A crystal with a formation energy of -1.48 eV/atom, to within 0.07 eV/atom, is to be found among 13 crystals of space group Pmm2 that contain oxygen. Each candidate is calculated in turn with r2SCAN+rVV10 in VASP.

Listed below, for each candidate, is the volume per atom as obtained in earlier calculations.

| candidate | volume per atom (Å³) |
|---|---|
| TaPb2BiO6 | 16.54 |
| NbPb2BiO6 | 16.57 |
| Cr2SI2O | 23.20 |
| Ca2TaBiO6 | 16.15 |
| Cr2TeI2O | 25.52 |
| Cr2SCl2O | 18.12 |
| Ga2TeI2O | 25.25 |
| ScNbPb2O6 | 13.74 |
| Cr2SBr2O | 20.21 |
| WMo3O8 | 11.29 |
| TaSn2BiO6 | 16.08 |
| TiTaSn2O6 | 12.92 |
| MgGe4SnO6 | 14.79 |

Among crystals of space group Pmm2 that contain oxygen, a larger volume per atom has mostly been found together with a higher formation energy in earlier results, and the selection was guided accordingly.

The first candidate is TaSn2BiO6, and its formation energy comes out as -1.82 eV/atom. Since the value is too low, a candidate with a larger volume per atom is chosen. Cr2SCl2O (18.12 Å³) gives -1.47 eV/atom. A value of -1.47 eV/atom is obtained for Cr2SCl2O, which meets the target after two runs.